Worked example: the biaxial strain in the (001) plane at which TiO2 (C2/m) reaches a given density

Worked exercise: using PBEsol in Quantum ESPRESSO, determine the biaxial strain in the (001) plane for which the density of TiO2 (C2/m) equals 3.63 g/cm³ to within 0.01 g/cm³. The calculations can be carried out only at the following settings: 0, +0.8, +1.6 and +2.4 %.

The first run, at +1.6 %, gives 3.66 g/cm³.

As the current value is too high and stretching a crystal usually lowers its density, the search moves to +2.4 %. This gives 3.63 g/cm³. The value is now close enough to 3.63 g/cm³, and no further runs are needed.